## Matching of a target bulk modulus within a set of crystals of space group I-4m2

Among 13 crystals of space group I-4m2, the one with a bulk modulus of 80.5 GPa, within 6.0 GPa, is sought. The bulk modulus is calculated for one candidate at a time with MACE-MPA-0+D3(BJ) in MACE. Earlier calculations provide the mean nearest-neighbour distance of every candidate, as summarised in the table below.

```
candidate,mean nearest-neighbour distance (Å)
ScNbGe2O8,1.81
AlGa4Sb5,2.65
Zr5HfSi2O16,1.91
Mg2Zn3O5,1.98
In5AsP4,2.57
LaTaGe2O8,1.85
ScNbSiGeO8,1.76
ScTaO4,2.00
Ga3AsP2,2.38
Si4SnC5,1.92
AlGa4As5,2.45
Ge2CO2,1.86
CdHg4S5,2.56
```

Candidates were chosen with reference to earlier results for crystals of space group I-4m2, which show that a larger mean nearest-neighbour distance mostly goes with a lower bulk modulus.

Starting with Mg2Zn3O5, a value of 130.2 GPa is obtained. With the result above the target, Ga3AsP2 is selected next for its larger mean nearest-neighbour distance of 2.38 Å. This yields 82.8 GPa. This is within the tolerance of the target, 80.5 GPa, and this crystal is therefore identified as the one sought. The search ended after two runs.